The task: among 10 crystals that contain lanthanum, find one with a volume per atom of 16.62 Å³, within 0.80 Å³. Each candidate is calculated in turn with PBE in the unnamed code. For every candidate, the mean atomic mass is known in advance:

```
candidate         mean atomic mass (u)
La2NbO5 (I-4m2)                  56.34
La2AlCo2C (Immm)                 72.45
La3LuO2 (P4/mmm)                103.95
LaPSe4 (P-6m2)                   80.96
La2HfO2 (P6/mmm)                 97.66
LaNb2O2 (Pmmm)                   71.34
La3F (Fm-3m)                    108.93
La3O (Im-3m)                    108.18
LaCuTe2 (R-3m)                  114.41
La3N (P4mm)                     107.68
```

For crystals that contain lanthanum, earlier results help. When the mean atomic mass is higher, the volume per atom is mostly larger as well. The choice follows this trend.

The search begins with La3LuO2. It gives 36.23 Å³.

That is too high. So a crystal with a lower mean atomic mass comes next: La2NbO5, whose mean atomic mass is 56.34 u. It gives 14.28 Å³.

Below target, so the search turns to a higher mean atomic mass. LaNb2O2 has 71.34 u and gives 23.70 Å³.

After three runs, no match has turned up. The guiding rule, together with these results, places the wanted mean atomic mass between 56.34 u and 71.34 u. No candidate left to try lies inside that window. Of all the crystals computed, La2NbO5 came nearest, with 14.28 Å³.